For CoSi2 (fluorite), the transverse strain depends on the strain along [110] under uniaxial stress. Runs with MACE-MPA-0 in MACE 0.3.16 find the strain along [110] under uniaxial stress that gives 0.593 %, within 0.100 %. Only the settings -3, -1.5, +1.5 and +3 % can be computed.

Start at +3 %. The run gives −0.852 %.

The value so far is too low. Since a crystal that is stretched in one direction usually shrinks across it, the next setting is +1.5 %. It gives −0.463 %.

Drawing a straight line through the last two results points to about −2.6 %. The next run is at −3 %, the nearest possible. It gives 1.087 %.

A linear estimate from the last two runs gives about −1.6 %. The run is made at −1.5 %, the nearest setting. Result: 0.524 %.

This matches 0.593 % within the tolerance. The search stops after four runs.